What we want is the biaxial strain in the (0001) plane at which Pb2SeS (R-3m) has a volume per atom of 28.791 Å³, give or take 0.010 Å³. To find it, we run CHGNet 0.3.0 calculations in the chgnet package. Before guessing, remember that the setting can only be 0, +1.5, +3 and +4.5 %, because those are the runs we are able to do.

Starting with 0 %, the result is 28.632 Å³.

With the value too low, and given that stretching a crystal usually gives it more volume, the next setting to try is +1.5 %. It gives 28.797 Å³. So we are within the tolerance of the target and can stop here.